# RuSi (CsCl type): determination of the thickness of a film with (110) faces that yields a target work function

This section describes a search for the thickness of a film with (110) faces that brings the work function of RuSi (CsCl type) to 4.816 eV, with a tolerance of 0.005 eV. All runs use revPBE in GPAW 26.7.0. The geometries are those obtained from an earlier relaxation with PBEsol. The available settings are limited to 4.1, 6.2, 8.2 and 10.3 Å, and no runs are possible at other values.

The initial setting is 6.2 Å, for which the calculation gives 4.768 eV.

The value obtained so far lies below the target. To determine the direction in which to proceed, a run at 10.3 Å is added, and 4.814 eV is obtained. The target is thereby met within the tolerance, so no further runs are made.